For TaSnSeS3 (single layer), the film height should reach 2.93 Å, give or take 0.01 Å. The setting varied is the biaxial strain in its plane, and each run uses r2SCAN in VASP. Runs are available only at the following settings: -1, 0, +1 and +2 %.

At 0 %, the starting point, the result is 2.96 Å. Too high so far. To find out which way to move, a second run is done at +2 %, with a result of 2.91 Å. From a straight line through the two latest results, the target should be reached at roughly +1.2 %. At +1 %, the nearest setting available, the result is 2.93 Å. This is close enough to 2.93 Å, so no further runs are needed.